Out of 11 crystals that contain niobium, which one has a formation energy of -1.05 eV/atom within 0.10 eV/atom? Candidates are calculated one at a time with PBEsol in VASP 6.6.1 to answer this.

For each candidate, the mean nearest-neighbour distance is known from previous calculations and is shown below.

```
candidate            mean nearest-neighbour distance (Å)
TiNb3Al2Cu6 (P-3m1)                                 2.61
NbMo3 (Fm-3m)                                       2.74
NbAlSiC (R3m)                                       2.24
TaNbMoSi6 (P2)                                      2.55
HfNbO4 (R-3m)                                       2.15
YNbO4 (P4/nbm)                                      1.96
Ta3Nb3C2N4 (Pmm2)                                   2.21
Nb2ZnCdO7 (C2)                                      1.90
HfNbSi (P3m1)                                       2.56
NbO2F (P4/mmm)                                      1.95
Ta2NbSbO10 (Pm)                                     1.88
```

In earlier results for crystals that contain niobium, those with a larger mean nearest-neighbour distance have mostly had a higher formation energy as well, and this guides the choice here. The search begins with HfNbO4, for which the formation energy is -3.04 eV/atom. The value falls short, so the next choice is TiNb3Al2Cu6, whose mean nearest-neighbour distance of 2.61 Å is larger. Its result is -0.03 eV/atom. A linear estimate from the last two results points to a mean nearest-neighbour distance of roughly 2.45 Å. The nearest remaining crystal is TaNbMoSi6 (2.55 Å), and its result is -0.59 eV/atom. Being too high, this calls for a candidate with a mean nearest-neighbour distance that is smaller. NbAlSiC, at 2.24 Å, gives -0.25 eV/atom. This is a step away from the target for NbAlSiC, which the rule of thumb did not predict, so the mean nearest-neighbour distance is not the whole story. The search continues with the remaining candidates. Being too high, this calls for a candidate with a mean nearest-neighbour distance that is smaller. Ta3Nb3C2N4, at 2.21 Å, gives -1.02 eV/atom. This is the one we were after, which ends the search after five runs.